Which of 12 crystals that contain indium has a minimum direct gap of 0.921 eV, within 0.070 eV? The minimum direct gap is calculated for one candidate at a time with PW91 in ABINIT. The structures were relaxed with PBEsol before these calculations. Known beforehand is the mean atomic mass of every candidate:

```json
[
  {"candidate": "YScInN3", "structure": "P3m1", "mean atomic mass (u)": 48.5},
  {"candidate": "AlIn3As2P2", "structure": "Cm", "mean atomic mass (u)": 72.9},
  {"candidate": "Al3InO6", "structure": "R3", "mean atomic mass (u)": 29.2},
  {"candidate": "Al2Ga3InN6", "structure": "Cm", "mean atomic mass (u)": 38.5},
  {"candidate": "Cs2InAgCl6", "structure": "Fm-3m", "mean atomic mass (u)": 70.1},
  {"candidate": "GaInN2", "structure": "P3m1", "mean atomic mass (u)": 53.1},
  {"candidate": "Al3In2As2P3", "structure": "R3m", "mean atomic mass (u)": 55.3},
  {"candidate": "GaIn2P3", "structure": "I-4m2", "mean atomic mass (u)": 65.4},
  {"candidate": "ScAlInN3", "structure": "P3m1", "mean atomic mass (u)": 38.1},
  {"candidate": "InBN2", "structure": "P3m1", "mean atomic mass (u)": 38.4},
  {"candidate": "AlInP2", "structure": "Cm", "mean atomic mass (u)": 50.9},
  {"candidate": "YSc2In3N6", "structure": "P3m1", "mean atomic mass (u)": 50.6}
]
```

Earlier results on crystals that contain indium give a trend. Where the mean atomic mass is higher, the minimum direct gap is mostly smaller. The choice of candidate follows it.

The first calculation, for AlIn3As2P2, gives 0.613 eV. Since this falls short of the target, the search moves to a lower mean atomic mass. Cs2InAgCl6 has 70.1 u and gives 0.883 eV. This is the crystal sought. The search took two runs.